# Matching a target mean nearest-neighbour distance among crystals that contain selenium

This search uses LDA in GPAW 26.7.0 to calculate the mean nearest-neighbour distance of 12 crystals that contain selenium, one at a time, until one comes to 2.4427 Å within 0.0200 Å. Here is the mean atomic mass of every candidate, which is known beforehand.

\begin{tabular}{lrr}
\hline
candidate & structure & mean atomic mass (u) \\
\hline
Zn2TeSe & R3m & 84.3 \\
CdSe & wurtzite & 95.7 \\
TaSn2Se3S3 & P3m1 & 83.5 \\
InAgSe2 & I4/mcm & 95.2 \\
W2SeS3 & P3m1 & 90.5 \\
WSe2 & R3m & 113.9 \\
LaYSe3 & P3m1 & 92.9 \\
CuSe2 & Pa-3 & 73.8 \\
Sc2GeTe2Se2 & Imm2 & 82.2 \\
MgZnSe2 & Pmc2\_1 & 61.9 \\
TlPd5Se & P4/mmm & 116.5 \\
SnPb2Se3 & P-3m1 & 128.3 \\
\hline
\end{tabular}

The choice is guided by a trend seen earlier for crystals that contain selenium: those with a higher mean atomic mass tend to have a larger mean nearest-neighbour distance.

For the first candidate, Sc2GeTe2Se2, the calculated mean nearest-neighbour distance is 2.6701 Å.

Too high, so the next pick has a lower mean atomic mass. That is MgZnSe2, at 61.9 u, and it comes out at 2.4416 Å.

That matches 2.4427 Å closely enough, so this crystal is the one.